## Screening crystals that contain carbon for a target Young's modulus

This search covers 11 crystals that contain carbon. The aim is a Young's modulus of 387.8 GPa, within 10.0 GPa, calculated with PBE in CP2K, one crystal after another. Earlier calculations supply the formation energy of the candidates. They appear in the following table.

| candidate | structure | formation energy (eV/atom) |
|---|---|---|
| VWC2 | P-6m2 | −0.2153 |
| TaNbCN | P4/mmm | −0.8448 |
| Ge3C | P-4m2 | 0.5486 |
| TaMoC2 | P4/mmm | −0.2929 |
| HfC | NiAs type | −0.5327 |
| ReMoTe2C2 | P2/m | 0.7873 |
| HfC | zinc blende | −0.4245 |
| TaMo3C4 | Pm-3m | −0.0977 |
| TiTaC2 | P4/mmm | −0.8837 |
| WC | wurtzite | 0.3951 |
| HfC | P6_3/mmc | −0.8119 |

Earlier results for crystals that contain carbon show that those with a higher formation energy mostly have a lower Young's modulus. This guides the choice of candidates.

First candidate: Ge3C. Its Young's modulus comes out at 149.6 GPa. That is too low, so we move to a crystal with a lower formation energy: TaMoC2, at −0.2929 eV/atom. It gives 512.2 GPa. The linear estimate from the last two results points to a formation energy near −0.0042 eV/atom. The closest remaining candidate is TaMo3C4, at −0.0977 eV/atom. Result: 454.2 GPa. Too high. We pick WC with a higher formation energy of 0.3951 eV/atom and obtain 186.6 GPa. End of search: four runs give no match. Going by the rule and the results, the wanted crystal needs a formation energy from −0.0977 eV/atom to 0.3951 eV/atom. The remaining candidates all lie outside that window, and TaMo3C4 comes closest with 454.2 GPa.